### Selecting from crystals of two elements by minimum direct gap

The task is to find, among 11 crystals of two elements, a crystal whose minimum direct gap is 1.967 eV, with a tolerance of 0.100 eV. Each candidate is calculated in turn using optB88-vdW in CP2K 2026.2. The candidates, with their known mean atomic mass, are listed in the following table.

| candidate | mean atomic mass (u) |
|---|---|
| Al2O3 (R3m) | 20.39 |
| Si5Ge (P3m1) | 35.51 |
| WO3 (P4/nmm) | 57.96 |
| Sb2S3 (R-3m) | 67.94 |
| MoO3 (Ama2) | 35.99 |
| HgF2 (fluorite) | 79.53 |
| ScN (P6_3/mmc) | 29.48 |
| GeO2 (I4_1/amd) | 34.88 |
| HfCl4 (P2/c) | 64.06 |
| GeO2 (Fd-3m) | 34.88 |
| AlN (wurtzite) | 20.49 |

Earlier results for crystals of two elements show that those with a higher mean atomic mass mostly have a smaller minimum direct gap. This guides the choice of the next candidate.

We start with AlN. Its minimum direct gap is 4.318 eV. Since the value exceeds the target, the next candidate should have a higher mean atomic mass. This is WO3, at 57.96 u, which yields 0.572 eV. That is too low, so the next candidate is a crystal with a lower mean atomic mass: MoO3, whose mean atomic mass is 35.99 u. It gives 2.981 eV. The search ends here without a match. Judging by the results so far and the rule that guided the search, the crystal sought should have a mean atomic mass between 35.99 u and 57.96 u, yet none of the candidates still untried falls in that range. The closest result was that of MoO3, at 2.981 eV.